We look for the biaxial strain in the (10-10) plane that gives SrGaSiH (P3m1) an in-plane stress of 1.384 GPa, within 0.300 GPa. Each run is a PBEsol+D3 calculation in SIESTA. Runs were possible at a fixed set of settings only. These were -2.4, -1.2, +1.2 and +2.4 %.

At +2.4 %, the calculation gives 2.480 GPa. The current value is too high. Here the physics helps, since more stretching needs more tensile stress. The next setting is therefore -1.2 %. It gives -1.456 GPa. Draw a straight line through the last two points. It reaches the target near +1.4 %. At +1.2 %, the nearest option, the result is 1.314 GPa. The target is reached, and the search ends after three runs.